## Tuning the lattice parameter c of Ru (hcp) by share of Ru replaced by V

At which share of Ru replaced by V does the lattice parameter c of Ru (hcp) reach 4.30 Å, within 0.01 Å? Calculations with GFN1-xTB in tblite 0.8.0 answer this. The data set covers 0, 2.78, 4.17 and 6.25 % and no other settings.

We start at 4.17 %. This gives 4.32 Å. Too high. A single run gives no direction, so we try 2.78 %. The result is 4.33 Å. Drawing a straight line through the last two results puts the target near 7.0 %. The closest setting we can use is 6.25 %. The result is 4.30 Å. The result is within the tolerance, so no further run is needed.